# Finding which of the crystals of space group P-4m2 reach a wanted volume per atom

The question is which of 13 crystals of space group P-4m2 has a volume per atom within 0.5 Å³ of 14.6 Å³. Calculations with MACE-MPA-0 in MACE are made for one candidate after another. The table below gives the known mean atomic mass for every candidate.

| candidate | mean atomic mass (u) |
|---|---|
| GaInP2 | 61.6 |
| FeCo2Ni4Pd | 64.4 |
| TiTaO4 | 48.8 |
| GaAu2Sn2Sb | 137.1 |
| Zn3CdO4 | 46.6 |
| Zr2FeBiTe2 | 117.1 |
| NiPd2PtGe2 | 102.0 |
| Mn2Ni3Au3 | 109.6 |
| Ta2Fe2BiSb | 134.1 |
| ScAlN2 | 25.0 |
| NbGaO4 | 37.8 |
| AlInSb2N4 | 55.2 |
| MgZn3O4 | 35.6 |

Within crystals of space group P-4m2, earlier results show a trend. Those whose mean atomic mass is higher mostly have a volume per atom that is larger. This trend guides which candidate is taken next. The first candidate, FeCo2Ni4Pd, gives 11.7 Å³. Since the result is too low, NiPd2PtGe2 is chosen next for its higher mean atomic mass of 102.0 u. It yields 15.0 Å³. With 15.0 Å³, NiPd2PtGe2 lies within the tolerance. This took two runs.